We sought the share of Mg replaced by Ca at which the volume per atom of MgHgO2 (R-3m) reached 17.33 Å³ to within 0.20 Å³, using MACE-MPA-0+D3(BJ) calculations in MACE. The available runs covered 0, 33.3, 66.7 and 100 % and no other settings.

A first run at 33.3 % gave 14.66 Å³.

Too low, with no direction known from one run: the next run was at 0 % and gave 13.53 Å³.

The last step went the wrong way, so the next run was at 100 %, on the other side. It gave 17.44 Å³.

It was within the tolerance, so the search stopped there.

Between the runs, interpolation gave about 97.4 % for exactly 17.33 Å³.